For 8 crystals of the NiAs type, the question is which one has a maximum atomic spin moment of 3.51 μB, give or take 0.10 μB. The maximum atomic spin moment of each candidate is calculated in turn with PBE in Quantum ESPRESSO 7.5.

For each candidate, the volume per atom is already known from earlier calculations:

\begin{tabular}{lr}
\hline
candidate & volume per atom (Å³) \\
\hline
FePd & 14.0 \\
MnPd & 15.3 \\
CrTe & 22.3 \\
CrSb & 20.6 \\
NiPd & 13.4 \\
CoSe & 14.6 \\
CoCu & 11.4 \\
CrSe & 18.9 \\
\hline
\end{tabular}

Within crystals of the NiAs type, earlier results point to a larger maximum atomic spin moment for those with a larger volume per atom, in most cases. This serves as a guide in the search.

A first calculation for CoCu yields a maximum atomic spin moment of 1.70 μB.

Too low. The search turns to CrSe, whose volume per atom of 18.9 Å³ is larger, and finds 3.48 μB.

This is the crystal that was looked for, so the search ends here.